To find a crystal with a volume per atom of 22.372 Å³, within 0.500 Å³, among 11 crystals that contain silicon, we calculate the volume per atom of the candidates one by one, with GFN1-xTB in tblite.

For every candidate we already have the mean atomic mass, and the table gives it.

```
candidate    structure  mean atomic mass (u)
Si3Ge             P2/m                    39
Si2GeSn          P-4m2                    62
SiGe2             Cmcm                    58
Si2GeSn           Pmma                    62
Si2C             P-3m1                    23
Si4GeSn5           R3m                    78
ZrTa2Si9C12       P31m                    35
TiSi4GeN8          I-4                    25
CoSi2         fluorite                    38
Si5Sn2Pb            Cm                    73
Si5Ge2Sn          Amm2                    51
```

In earlier results for crystals that contain silicon, the mean atomic mass and the volume per atom mostly rise together: a higher mean atomic mass tends to come with a larger volume per atom. This informs which candidate we take.

The first candidate is CoSi2, and its volume per atom comes out as 13.678 Å³.

That is too low, so we turn to a crystal with a higher mean atomic mass: Si2GeSn (Pmma), whose mean atomic mass is 62 u. It gives 24.839 Å³.

The straight line through the two most recent results meets the target at a mean atomic mass near 57 u. So SiGe2 is next, at 58 u, and it gives 23.527 Å³.

Treating the last two results as lying on a straight line, we expect the target near a mean atomic mass of 54 u. We take Si5Ge2Sn, whose mean atomic mass of 51 u is closest, and get 23.525 Å³.

The result exceeds the target. Next comes Si3Ge, with a lower mean atomic mass of 39 u, and it gives 22.564 Å³.

This crystal satisfies the requirement, and we can stop after five runs.